### Screening films that contain hafnium for a chosen ionisation energy

The task is to find which of 11 films that contain hafnium has an ionisation energy of 7.755 eV, within 0.100 eV. The ionisation energy is calculated for one candidate at a time, with r2SCAN in the unnamed code. Earlier calculations give the band gap for every candidate. They are listed below.

| candidate | crystal structure | film | band gap (eV) |
|---|---|---|---|
| ZrHf3O8(100) | Cmmm | 6.8 Å | 4.56 |
| ThHfSi2O8(100) | I-4m2 | 3.4 Å | 4.26 |
| Zr3HfO8(001) | Immm | 6.9 Å | 4.29 |
| Hf2N2O(100) | C2/m | 4.4 Å | 1.94 |
| ZrHfO4(100) | P2_1 | 15.3 Å | 4.02 |
| MgHfIn2O6(11-20) | P-3m1 | 3.5 Å | 2.57 |
| HfO2(100) | P4_2/nmc | 14.1 Å | 4.38 |
| HfTe2(001) | Fd-3m | 8.4 Å | 0.28 |
| Hf2CN4(10-11) | P-3m1 | 11.3 Å | 3.05 |
| HfNbO4(010) | Pmmn | 7.2 Å | 0.19 |
| BaHfAs2(11-20) | R-3m | 4.0 Å | 1.30 |

For films that contain hafnium, earlier results link band gap and ionisation energy. A higher value of one mostly comes with a higher value of the other. The choice of candidates follows this.

The search starts with MgHfIn2O6(11-20). The result is 6.380 eV. The result is too low. So the search turns to a larger band gap. The choice is ThHfSi2O8(100), at 4.26 eV. Its result is 7.254 eV. This result is too low. A crystal with a larger band gap is therefore next. This is ZrHf3O8(100), with a band gap of 4.56 eV. It gives 7.737 eV. This is within the tolerance. This crystal is the one sought.